For Mo (bcc), we look for the strain along [110] under uniaxial stress that gives a volume per atom of 15.38 Å³, to within 0.01 Å³. Each run is a PBEsol calculation in the unnamed plane-wave code. Only the settings -1, -0.5, 0, +0.5 and +1 % are open to calculation, and no values in between can be tried.

Starting at 0 %, we find 15.32 Å³. So far the value is too low. Physics gives a clear hint here: stretching a crystal usually gives it more volume. Following that hint, we move to +0.5 % and obtain 15.35 Å³.

By a straight-line estimate from the two latest runs, we need about +1.00 %. The closest setting is +1 %, which gives 15.38 Å³. This is within the tolerance, and the search ends here after three runs.